## A step-by-step search among crystals of two elements for a target density

The target is a density of 4.14 g/cm³, with a tolerance of 0.30 g/cm³. There are 9 crystals of two elements to choose from. We calculate them one at a time, with PBE in the unnamed code.

Here are the candidates with their mean atomic mass. These values are known in advance.

\begin{tabular}{lrr}
\hline
candidate & structure & mean atomic mass (u) \\
\hline
NbTe & CsCl type & 110.3 \\
K3Sc & I4/mmm & 40.6 \\
LaBr3 & Cu3Au type & 94.7 \\
Zn2Sb & I4\_1/amd & 84.2 \\
BeTe & rock salt & 68.3 \\
Pt2Rh & cubic Laves & 164.4 \\
Si3Se2 & R-3m & 48.4 \\
LiF & P6\_222 & 13.0 \\
Cs2Ge & P-3m1 & 112.8 \\
\hline
\end{tabular}

Here is a useful pattern from earlier results. Among crystals of two elements, the density is mostly higher when the mean atomic mass is higher. This guides the search. We start with K3Sc. The calculation gives 1.27 g/cm³. The target is higher than this. We move to a crystal with a higher mean atomic mass. That is BeTe, at 68.3 u. The result is 5.89 g/cm³. A straight line through the last two results puts the target at a mean atomic mass of about 57.8 u. Of the remaining candidates, Si3Se2 comes nearest (48.4 u), and it gives 4.10 g/cm³. This is the crystal we were looking for. The search stops here.